# Finding the biaxial strain in its plane that gives PtSnSe4 (single layer) a set film height

Using GPAW 26.7.0 with PBEsol, we change the biaxial strain in its plane for PtSnSe4 (single layer) until its film height lies within 0.007 Å of 3.052 Å. The available settings are -2, -1, 0, +1 and +2 %, and no others.

At 0 %, the first result is 3.000 Å.

The result is below the target, and the direction to move is not yet known. A run at −2 % gives 3.066 Å.

The results at −2 % and 0 % lie on either side of the target. The intermediate setting −1 % gives 3.033 Å.

Neither −2 % nor −1 %, two neighbouring settings, gives a result within the tolerance, although 3.052 Å lies between their results. −2 % comes closest with 3.066 Å. The interpolated setting is about −1.6 %.